At which biaxial strain in the (111) plane does the density of CuPd (CsCl type) reach 10.582 g/cm³, to within 0.010 g/cm³? We answer this with HSE06 calculations in the unnamed code. Runs are possible only at the following settings: -1.5, -1, -0.5 and 0 %.

The first run, at 0 %, gives 10.439 g/cm³. The value so far is too low. Since stretching a crystal usually lowers its density, the next run uses -0.5 %, which gives 10.512 g/cm³. From the last two runs, a linear estimate places the target at about -0.98 %. At -1 %, the nearest available setting, we obtain 10.584 g/cm³. This is within the tolerance, so the search ends here.